For a set of 14 films with (001) faces, the task is to find one with a net spin moment per atom of 1.39 μB, within 0.07 μB. Candidates are calculated one by one with r2SCAN in the unnamed plane-wave code. All structures used here had first been relaxed with PBE. Earlier calculations give the following values of density of states near the Fermi level for the candidates.

| candidate | crystal structure | film | DOS within 0.2 eV of the Fermi level (states/eV per atom) |
|---|---|---|---|
| Al6Co2Cu4Pt3(001) | – | 13 Å, Co at the surface | 0.34 |
| Fe3Ni2Sb10(001) | – | 8 Å, Ni at the surface | 0.70 |
| Mn2AlSb(001) | P2_1 | 14.8 Å | 0.56 |
| Mn2Fe5Ni7(001) | – | 9 Å, Mn at the surface | 0.82 |
| Fe5Ni7Ru2(001) | – | 9 Å, Ru at the surface | 0.90 |
| TiAl5Co(001) | – | 13 Å, Ti at the surface | 0.47 |
| Ni2Cu3Au(001) | – | 13 Å, Ni at the surface | 0.66 |
| FeGe(001) | P2_13 | 9.3 Å | 0.64 |
| Fe5Ni7Cu2(001) | – | 9 Å, Cu at the surface | 0.79 |
| GaMo4S8(001) | F-43m | 14.7 Å | 0.24 |
| Cr3Te4(001) | C2/m | 18.4 Å | 0.35 |
| Mn2SiGe(001) | P2_1 | 13.8 Å | 0.39 |
| FeSb2(001) | – | 8 Å, Fe at the surface | 0.46 |
| NbCrP(001) | Pnma | 3.7 Å | 0.67 |

For films with (001) faces, earlier results show that a higher density of states near the Fermi level mostly goes with a larger net spin moment per atom, and the choice of candidates followed this trend.

The first calculation, for FeSb2(001), gives 0.68 μB. Since the value is too low, the next candidate is NbCrP(001), with a higher density of states near the Fermi level of 0.67 states/eV per atom. Its result is 0.28 μB. Contrary to the rule of thumb, the result for NbCrP(001) is further from the target. This means the density of states near the Fermi level is not all that counts, and another candidate is needed. Since the value is too low, the next candidate is Fe5Ni7Ru2(001), with a higher density of states near the Fermi level of 0.90 states/eV per atom. Its result is 1.72 μB. A straight line through the last two results suggests a density of states near the Fermi level near 0.85 states/eV per atom. Of those remaining, Mn2Fe5Ni7(001) (0.82 states/eV per atom) is closest, and it gives 2.00 μB. Against the rule of thumb, Mn2Fe5Ni7(001) gives a result further from the target. The density of states near the Fermi level alone therefore does not decide the outcome, and the search goes on. Since the value is too high, the next candidate is Fe3Ni2Sb10(001), with a lower density of states near the Fermi level of 0.70 states/eV per atom. Its result is 0.34 μB. From a straight line through the last two results, the target should lie at a density of states near the Fermi level of about 0.78 states/eV per atom. Fe5Ni7Cu2(001), at 0.79 states/eV per atom, is the nearest of those left and gives 1.44 μB. The result matches the target of 1.39 μB within the tolerance, so this crystal is the one sought.